## Identification of a crystal with the required band gap among crystals of space group R3

The band gap is calculated with PBE in ABINIT for one candidate at a time, until one of 16 crystals of space group R3 gives 2.22 eV within 0.10 eV.

Each candidate is listed below together with its known mean atomic mass.

| candidate | mean atomic mass (u) |
|---|---|
| Mg2SiSnO6 | 29 |
| AlBi3O6 | 75 |
| Zr3Si3N8 | 34 |
| ScAl5N6 | 22 |
| Li2ZrTeO6 | 33 |
| Sn3PO4F3 | 46 |
| Ru4Si3Ge | 70 |
| LiTaNbAgO6 | 48 |
| YAl4Ga2InO12 | 32 |
| K2BiSbO6 | 50 |
| NaTeH6O6F | 18 |
| LiV2HO6 | 21 |
| Na2TaNbO6 | 42 |
| Al5BN6 | 19 |
| BaScAlB2O7 | 29 |
| ScAl2GaO6 | 26 |

Among crystals of space group R3, a higher mean atomic mass has mostly been found together with a smaller band gap in earlier calculations, and the search is guided accordingly.

First, K2BiSbO6 is calculated. Its band gap is 1.48 eV. The result is too low. Na2TaNbO6, whose mean atomic mass is lower at 42 u, follows and gives 2.76 eV. A linear estimate from the last two results places the target near a mean atomic mass of 45 u. The closest remaining candidate, Sn3PO4F3 at 46 u, yields 3.86 eV. Contrary to the rule of thumb, Sn3PO4F3 lies further from the target, which shows that the mean atomic mass alone does not decide. The search goes on. Since the value is too high, LiTaNbAgO6 is calculated next for its higher mean atomic mass of 48 u. The result is 2.29 eV. This matches 2.22 eV within the tolerance, so the search is concluded with this crystal.